## Screening crystals that contain zirconium for a target minimum direct gap

Task: among 11 crystals that contain zirconium, find one with a minimum direct gap of 0.650 eV ± 0.040 eV. Each candidate is calculated separately with LDA in GPAW 26.7.0. Before the property calculations, each structure was relaxed with r2SCAN+D3(BJ). The table gives the known mean atomic mass of every candidate.

```
candidate   structure  mean atomic mass (u)
ZrPtSe2S2          Pm                    85
ZrHf2Se6         C2/m                   102
ZrTiP2Cl2          Pm                    45
ZrS2           P6_3mc                    52
ZrSnSeS3         P3m1                    64
ZrSeS          P2_1/m                    67
ZrSeS           P-3m1                    67
ZrSn3S8          P2/m                    59
Zr3Se4S2        P-3m1                    73
ZrCl4            P2/c                    47
ZrHf2Se4S2         Cm                    92
```

The mean atomic mass serves as a guide here, since earlier results for crystals that contain zirconium show that a higher mean atomic mass mostly comes with a smaller minimum direct gap.

1. The calculation for ZrSeS (P2_1/m), the first candidate, yields 0.696 eV.
2. The result is above the target. We move to a higher mean atomic mass and take Zr3Se4S2 (73 u), which gives 0.654 eV.

It meets the target 0.650 eV, and the search ends with this crystal.